For Si3GeO8 (C2/m), the question is which biaxial strain in the (010) plane gives a density of 4.78 g/cm³, within 0.01 g/cm³. Calculations with PET-MAD-S 1.6, run in UPET, are used to answer it. Calculations are available only at the following settings: 0, +0.75, +1.5 and +2.25 %.

At 0 %, the starting point, the result is 4.83 g/cm³.

Because stretching a crystal usually lowers its density, a result that is too high tells us which side to search on. The next run uses +0.75 % and gives 4.78 g/cm³.

The value is within the tolerance, which completes the search after two runs.